Among 15 crystals of space group Pmc2_1 that contain silicon, a crystal is sought whose density is 10.66 g/cm³, within 0.30 g/cm³. Each candidate is calculated in turn with PET-OMat-S, using UPET. Each candidate's mean atomic mass is known beforehand and given in the table.

| candidate | mean atomic mass (u) |
|---|---|
| Ti2SiC | 33.96 |
| TiPtSi2 | 74.78 |
| Ti2SiGe | 49.11 |
| CoPtSiGe | 88.68 |
| YVSi2 | 49.00 |
| Ni4SiGe | 55.91 |
| NiPtSi2 | 77.49 |
| Ta2SiGe | 115.65 |
| VPdSi2 | 53.38 |
| HfPdSi2 | 85.27 |
| NiPtSiGe | 88.62 |
| PtIrSi2 | 110.87 |
| Ni2SiGe | 54.53 |
| HfPtSi2 | 107.44 |
| PdIrSi2 | 88.70 |

Within crystals of space group Pmc2_1 that contain silicon, earlier data show that crystals with a higher mean atomic mass mostly also have a higher density. This is used to direct the search.

The search begins with NiPtSi2. Its density is calculated as 9.39 g/cm³. The result falls short of the target, so the search turns to a higher mean atomic mass. With PdIrSi2, whose mean atomic mass is 88.70 u, the value is 9.98 g/cm³. The last two results, joined by a straight line, point to a mean atomic mass near 101.62 u. The closest remaining candidate, HfPtSi2 (107.44 u), gives 10.74 g/cm³. The crystal therefore meets the requirement, and the search stops after three runs.